**Matching a target Young's modulus within crystals of four elements**

This section searches 10 crystals of four elements for a Young's modulus of 145.4 GPa, with a tolerance of 10.0 GPa. The Young's modulus is calculated for each candidate in turn, with LDA in VASP 6.6.1. Earlier calculations provide the mean nearest-neighbour distance for all candidates, shown in the table.

```
candidate,structure,mean nearest-neighbour distance (Å)
TaNbB2O8,I-4m2,1.555
BaCaHf2O6,P4/mmm,2.192
La2YAlO6,R-3,2.028
MgZnGe2As4,I-4,2.448
Ba2TiNbS6,P-3m1,2.602
ScAl2InN4,Pmmm,2.140
ScGaCu2O4,P-3m1,1.863
Sr2ZrPbO6,P4/mmm,2.225
Zn2HgSeS2,Cm,2.350
Zn2SiGeP4,I-4,2.276
```

Earlier results for crystals of four elements show that those with a larger mean nearest-neighbour distance mostly have a lower Young's modulus. This guides the choice of the next candidate.

For the first candidate, MgZnGe2As4, the result is 83.0 GPa. Too low, so Zn2SiGeP4 is tried next, with a smaller mean nearest-neighbour distance of 2.276 Å. Its result is 139.7 GPa. Since the value is within the tolerance, this crystal is the answer, and no further crystals need to be checked.